For BN (Fmm2), we want to find the strain along [001] under uniaxial stress at which the band gap comes to 3.217 eV, within 0.010 eV. We answer this with calculations using LDA (VWN) in FLEUR MaX-R8.1. These calculations did not relax the structures themselves. The structures had already been relaxed with rev-vdW-DF2. The settings available to us are limited to -3, -2, -1 and 0 %, so the search has to stay within these values.

As a starting point we choose −3 %, and the calculation gives 3.435 eV. A value that is too high at an extreme setting narrows the search a good deal: only the settings on one side are left. Following this, we move on to −2 %. The calculation gives 3.361 eV. If we draw a straight line through the last two results, it meets the target at roughly −0.1 %. We take the closest available setting, 0 %, and get 3.220 eV. We have reached 3.217 eV within the tolerance, and the search ends here.